We sought the biaxial strain in the (0001) plane at which the density of NbMo3C2N2 (P3m1) reached 8.161 g/cm³ to within 0.020 g/cm³, using r2SCAN calculations in the unnamed code. Only the settings 0, +1.2, +2.4 and +3.6 % were accessible to the calculations.

At 0 %, the first result was 8.612 g/cm³.

So far the value had been too high. As stretching a crystal usually lowers its density, the search continued at +1.2 %, where the result was 8.451 g/cm³.

Following a straight line through the previous two runs to about +3.4 %, we ran at the nearest setting, +3.6 %, and obtained 8.160 g/cm³.

It was within the tolerance, so the search stopped there.